### Searching films with (001) faces for a crystal with the wanted electron affinity

I search 13 films with (001) faces for an electron affinity of 3.62 eV, within 0.10 eV. Each candidate gets its own r2SCAN calculation in VASP 6.6.1. Earlier calculations give the band gap for each candidate, listed below.

| candidate | crystal structure | film | band gap (eV) |
|---|---|---|---|
| SrSnTe2(001) | – | 13 Å, Sn at the surface | 0.950 |
| Al4GeO8(001) | C2/m | 15.1 Å | 2.777 |
| SiSn(001) | Pmma | 18.3 Å, H-capped | 0.273 |
| MgF2(001) | Pa-3 | 7.4 Å | 6.490 |
| Li4HN(001) | I4_1/a | 4.9 Å | 1.346 |
| MgSiO3(001) | C2/c | 7.4 Å | 3.817 |
| MgGeO3(001) | Pnma | 7.4 Å | 2.405 |
| PtSbAs(001) | P2_13 | 6.2 Å | 0.394 |
| Si3Ge2(001) | C2/m | 16.1 Å, H-capped | 1.155 |
| Na2Be2O3(001) | P2_1/c | 9.8 Å | 3.703 |
| Al2Ga2GeO8(001) | C2/m | 15.2 Å | 2.117 |
| HfSe2(001) | P2_1/c | 13.2 Å | 1.296 |
| RhPSe(001) | P2_13 | 11.6 Å | 0.267 |

Earlier results for films with (001) faces show that those with a larger band gap mostly have a smaller electron affinity, and I use that to guide the choice.

SiSn(001) goes first, at 4.09 eV. Since the result lies above the target, I pick SrSnTe2(001), whose band gap is larger at 0.950 eV. It gives 4.00 eV. From the last two results, a straight line gives about 3.808 eV for the band gap. I take MgSiO3(001) (3.817 eV), the nearest candidate left, and get 2.35 eV. Going by a straight line through the last two results, the target lies near a band gap of 1.610 eV. The closest remaining candidate is Li4HN(001), at 1.346 eV, which gives 1.20 eV. Li4HN(001) breaks the rule of thumb and lands further from the target. The band gap is only part of it. Since the result lies below the target, I pick Si3Ge2(001), whose band gap is smaller at 1.155 eV. It gives 3.68 eV. This lies within the tolerance, so the search ends with this crystal after five runs.